For YAs (rock salt), the pressure is sought that brings the volume per atom to 24.3 Å³, within 0.1 Å³, using PBE calculations in Quantum ESPRESSO. The accessible settings are limited to 0, 1.5, 3 and 4.5 GPa.

A first calculation at 0 GPa returns 24.7 Å³. It is known that pressure lowers the volume per atom. The value so far is too high, so the search continues with 3 GPa, which yields 23.8 Å³. A straight line through the two latest results meets the target near 1.3 GPa, so the next run uses 1.5 GPa and gives 24.3 Å³. The value falls within the tolerance, and no further runs are needed.